Sb2SeSI2 (single layer): setting the electron affinity with the biaxial strain in its plane

Using HSE06@PBE in GPAW 26.7.0, we look for the biaxial strain in its plane that brings the electron affinity of Sb2SeSI2 (single layer) to 4.08 eV, with a tolerance of 0.01 eV. Before these calculations, all structures were relaxed with PBE+D3(BJ). The available settings are limited to -3, -1.5, 0, +1.5 and +3 %.

The first run, at 0 %, gives 4.13 eV. That is too high, and a single run doesn't tell us which way to go, so a second run is made at −1.5 %. It gives 4.08 eV. The result is close enough to the target, so we are done after two runs.